This search covers 10 crystals of space group Cm. It seeks a mean nearest-neighbour distance of 1.972 Å (tolerance 0.030 Å) and calculates it with revPBE in SIESTA for one candidate at a time. Each candidate's mean atomic mass is known beforehand, as listed below.

| candidate | mean atomic mass (u) |
|---|---|
| Mg3Cd2Te3Se2 | 83.85 |
| AlInO3 | 37.96 |
| ZrCu | 77.39 |
| Mg2Hg2TeSe3 | 101.79 |
| LaLuTaAsO8 | 58.15 |
| Zn3Cd2Te3Se2 | 96.17 |
| GaPN2O | 28.94 |
| AlGaO3 | 28.94 |
| ZrHfCN | 73.93 |
| TiTaSiGe | 82.38 |

Among crystals of space group Cm, a higher mean atomic mass has mostly gone with a larger mean nearest-neighbour distance in earlier results, and the choice follows this.

For Mg3Cd2Te3Se2, the first candidate, the result is 2.715 Å. Too high, so next is AlInO3, with its lower mean atomic mass (37.96 u). It comes out at 1.935 Å. Too low, so next is LaLuTaAsO8, with its higher mean atomic mass (58.15 u). It comes out at 1.974 Å. This is the crystal that was sought, and the search ends.